Search over 11 crystals that contain chlorine for a density of 2.2 g/cm³, within 0.1 g/cm³. One r2SCAN calculation per candidate, run in GPAW 26.7.0.

Each candidate's mean atomic mass is known in advance, as follows:

| candidate | structure | mean atomic mass (u) |
|---|---|---|
| CsICl2 | R-3m | 83 |
| CaCl2 | rutile | 37 |
| K2AgBiCl6 | Fm-3m | 61 |
| AuTe2Cl | Cmcm | 122 |
| BaHfGe2Cl | Cc | 99 |
| ZnSnPbCl6 | P312 | 67 |
| CsGeCl3 | R3m | 62 |
| CsGeBr2Cl | Cm | 80 |
| LiCuCl2 | R-3m | 35 |
| CsPbBrCl2 | P4/mmm | 98 |
| CsAgCl2 | P4/nmm | 78 |

Among crystals that contain chlorine, a higher mean atomic mass has mostly gone with a higher density in earlier results. The search uses this to pick candidates.

1. First candidate: CsGeBr2Cl, density 3.8 g/cm³.
2. Too high, so a crystal with a lower mean atomic mass is next: K2AgBiCl6 (mean atomic mass 61 u). It gives 3.3 g/cm³.
3. Too high. CaCl2, whose mean atomic mass is 37 u, is lower in mean atomic mass and gives 2.2 g/cm³.

That is within the tolerance around the target of 2.2 g/cm³, so this crystal is the answer. The search took three runs.